Among 9 crystals of space group P2/m, we look for a density of 7.1 g/cm³, within 0.2 g/cm³. One candidate at a time, PBEsol calculations in the unnamed code give the density.

Below, each candidate comes with its known mean atomic mass.

\begin{tabular}{lr}
\hline
candidate & mean atomic mass (u) \\
\hline
WMo3 & 118 \\
Ge4Te2SeS & 82 \\
Co3Ni4Cu & 59 \\
ZrTi3O8 & 30 \\
Zn4Te2SeS & 78 \\
CsEuGa4H4 & 57 \\
Al5Ag & 40 \\
LuYF6 & 47 \\
TaNb2C3 & 67 \\
\hline
\end{tabular}

For crystals of space group P2/m, earlier results link a higher mean atomic mass to a higher density in most cases, and we pick candidates accordingly. For Al5Ag, the first candidate, we get 4.1 g/cm³. The result is too low. Next comes TaNb2C3, whose mean atomic mass is higher at 67 u, and it yields 10.1 g/cm³. Fitting a straight line to the last two results gives about 54 u for the mean atomic mass. The closest candidate left is CsEuGa4H4 (57 u), which yields 5.5 g/cm³. From the last two points, a straight line gave about 60 u for the mean atomic mass at the target. Co3Ni4Cu, with 59 u, was nearest among those left and gave 9.4 g/cm³. After four runs, no remaining candidate has a mean atomic mass between 57 u and 59 u, which is where the results and the search rule put the wanted crystal. The closest result comes from CsEuGa4H4, with 5.5 g/cm³.